Single layers that contain iodine screened for a target ionisation energy

Among 10 single layers that contain iodine, one is sought with an ionisation energy of 5.1 eV, within 0.1 eV. Since each ionisation energy must be calculated with PBE in SIESTA, the candidates are taken one by one. Values of the band gap from earlier calculations are available for all candidates and are listed below.

```json
[
  {"candidate": "CaI2", "band gap (eV)": 3.955},
  {"candidate": "CrI2", "band gap (eV)": 0.205},
  {"candidate": "BiSbI6", "band gap (eV)": 2.337},
  {"candidate": "CdI2", "band gap (eV)": 2.546},
  {"candidate": "NiI2", "band gap (eV)": 0.470},
  {"candidate": "HgI2", "band gap (eV)": 1.714},
  {"candidate": "InI", "band gap (eV)": 2.250},
  {"candidate": "SnPbI4", "band gap (eV)": 2.231},
  {"candidate": "SnI2", "band gap (eV)": 2.189},
  {"candidate": "PbI2", "band gap (eV)": 2.653}
]
```

For single layers that contain iodine, earlier results indicate that a larger band gap mostly goes with a higher ionisation energy, and the choice of candidates is guided by this.

1. Starting with PbI2, the ionisation energy is found to be 6.3 eV.
2. The result exceeds the target. The next candidate therefore has a smaller band gap: CrI2 (0.205 eV), which gives 4.5 eV.
3. This is too low, so a crystal with a larger band gap is chosen next: NiI2, with a band gap of 0.470 eV. It gives 5.1 eV.

Since this is within the tolerance, this crystal is the one that was looked for.